This section follows a search among 9 crystals of space group P4_32_12 for a band gap of 2.3 eV, within 0.2 eV, in which the candidates are calculated one at a time with HSE06@PBE in GPAW. The crystal structures used here had been relaxed beforehand with PBEsol.

Each candidate's mean atomic mass is known beforehand, as the following table shows.

| candidate | mean atomic mass (u) |
|---|---|
| CdP2 | 58.1 |
| ZnP2 | 42.4 |
| SO2 | 21.4 |
| HgP2 | 87.5 |
| Ge | 72.6 |
| SeO2 | 37.0 |
| SiO2 | 20.0 |
| TeO2 | 53.2 |
| CO2 | 14.7 |

Earlier results for crystals of space group P4_32_12 show that those with a higher mean atomic mass mostly have a smaller band gap. This guides the choice among the candidates.

The search starts with Ge, and the result is 0.9 eV. Since the result falls short of the target, we turn to a lower mean atomic mass and take CdP2, with 58.1 u, which gives 2.2 eV. This meets the target 2.3 eV within the tolerance, and the search among the crystals concludes after two runs.